The band gap of ZnGeO3 (R3c) should come to 2.03 eV, within 0.10 eV. Calculations in CP2K with PBEsol show at which share of Ge replaced by Si this happens. All structures were relaxed with HSE06 before these calculations. Runs are possible only at 0, 25, 75 and 100 %.

The first try uses 100 % and yields 3.65 eV. The first run sits at an end of the available range, and its value is too high. This leaves settings on one side only. The next run uses 75 % and gives 3.06 eV.

By a straight line through the two latest runs, the target falls at about 31 %. The closest setting, 25 %, yields 2.07 eV. This meets the target: at 25 %, the value is 2.07 eV, after three runs.